Using UPET 0.3.1 with PET-OMAD-S, I looked for the pressure at which the lattice parameter c of Ti4O5 (I4/m) came to 4.071 Å, allowing a deviation of 0.003 Å. The calculations could only be run at 0, 3, 6 and 12 GPa.

I started at 0 GPa, which gave 4.103 Å.

With the result too high, I used the fact that pressure usually shortens the lattice parameters to pick the side of the next step. 6 GPa gave 4.072 Å. With that run inside the tolerance, the search was complete after two runs.